# Dependence of the density of CrMo3CN3 (Pm) on pressure

The pressure at which the density of CrMo3CN3 (Pm) reaches 8.642 g/cm³, within 0.009 g/cm³, is sought by calculations with PET-MAD-S 1.6 in UPET 0.3.1. No settings other than 0, 1.5, 3 and 6 GPa can be used for runs.

The search is started at 0 GPa, where 8.461 g/cm³ is obtained.

Because pressure raises the density, and the value so far is too low, the search was moved to 1.5 GPa. A value of 8.507 g/cm³ was found.

The last two runs, joined by a straight line, point to about 5.9 GPa. The nearest setting that can be used is 6 GPa, where 8.644 g/cm³ is found.

This lies within the tolerance of the target, and the search is stopped here.